At what pressure does the density of TaCo2Ir (P4/mmm) reach 16.2 g/cm³, to within 0.1 g/cm³? This is answered with a series of PET-MAD-S 1.6 calculations in UPET 0.3.1. Only the settings 0, 5, 10 and 15 GPa are available for runs in this workflow.

A first calculation at 0 GPa returns 15.8 g/cm³.

At this point the result is too low. It is known that pressure raises the density, so the search moves to 5 GPa, obtaining 16.1 g/cm³. This lies within the tolerance, so the search ends.